This section searches 9 crystals of space group Pm for a crystal with a minimum direct gap of 1.453 eV, to within 0.040 eV. Each candidate in turn is calculated in VASP 6.6.1 with HSE06. Relaxation of the crystal structures had been carried out with PBE+D3(BJ) before the present calculations.

The following table gives the mean atomic mass, known already, for all candidates.

| candidate | mean atomic mass (u) |
|---|---|
| Sn4SeS7 | 65 |
| Sn2Se3S | 84 |
| ZrSnSe2S2 | 72 |
| Mo4Te3Se5 | 97 |
| NbAlBr2N2 | 51 |
| ScBi2SbTe4Se2 | 125 |
| WMoSeS3 | 76 |
| HfPtSe3S | 107 |
| Mo4Te2Se5S | 89 |

In the search that follows, one guide is the trend seen earlier for crystals of space group Pm: where the mean atomic mass is higher, the minimum direct gap is mostly smaller. The first candidate is Sn4SeS7, whose minimum direct gap comes out at 2.108 eV. With the last value too high, Mo4Te2Se5S is taken next, as its mean atomic mass (89 u) is higher. The calculation yields 1.456 eV. This crystal is the one sought, and the search ends after two runs.